We want the strain along [001] under uniaxial stress at which AlGa3As2P2 (Pmm2) has a band gap of 1.051 eV, with a tolerance of 0.006 eV. Each run is a PBE calculation in VASP 6.6.1. Runs can be done at -1, 0, +1 and +2 %, and at no other setting.

The first setting tried is 0 %, which gives 1.093 eV. The value is above the target. With only one run we cannot tell which way to move, so we try +1 %. The result is 1.049 eV. This lies within the tolerance around the target, and the search is complete after two runs.